## Hg2P3Cl (C2/c): adjusting strain along [100] under uniaxial stress to reach a given volume per atom

We looked for the strain along [100] under uniaxial stress that brings the volume per atom of Hg2P3Cl (C2/c) to 21.58 Å³ (tolerance 0.01 Å³), calculating with PET-OMAD-S in UPET. We can carry out calculations at -0.8, 0, +0.8 and +1.6 %, and at no other settings.

We started at 0 %, which gives 21.54 Å³. Stretching a crystal usually gives it more volume, as is well established. With the value too low, the search moves to +1.6 % and obtains 21.61 Å³. Linearly, the target should lie near +0.91 %. The closest setting available is +0.8 %, and it gives 21.57 Å³. That meets the tolerance, and the search finishes after three runs.